The aim is to identify, among 12 crystals of space group Amm2, a crystal whose effective electron mass is 0.95 mₑ within 0.05 mₑ. Calculations with PBEsol in VASP are performed on one candidate at a time. The table below lists the band gap of every candidate, taken from earlier calculations.

```
candidate,band gap (eV)
K2NaLiTa4O12,2.227
AlGa2InP4,1.052
RbKCu2O4,0.797
GaIn3P4,0.542
CsK2NaCl4,3.874
Al2GaInSbAs3,0.438
Zr2SiSnO8,1.655
MgZnCd2S4,1.754
Ga4As3P,0.701
BaSi2PbO6,2.922
Ga2B2PN3,0.500
CsNbO3,3.614
```

For crystals of space group Amm2, the band gap and the effective electron mass have been found to rise together in most cases, which informs the selection of the next candidate. The initial candidate, MgZnCd2S4, gives a value of 0.18 mₑ. This result is too low, so a crystal with a larger band gap is taken next: CsNbO3, whose band gap is 3.614 eV. It gives 1.77 mₑ. A straight line through the last two results places the target at a band gap of about 2.655 eV. Among the remaining candidates, BaSi2PbO6 comes nearest, with 2.922 eV, and gives 0.49 mₑ. Taken together with the guiding rule, the results place the band gap of the desired crystal between 2.922 eV and 3.614 eV, in keeping with the target of 0.95 mₑ. No candidate yet to be examined has a band gap in this range, and the search therefore concluded without a result. Of the crystals computed, BaSi2PbO6 came closest, with 0.49 mₑ.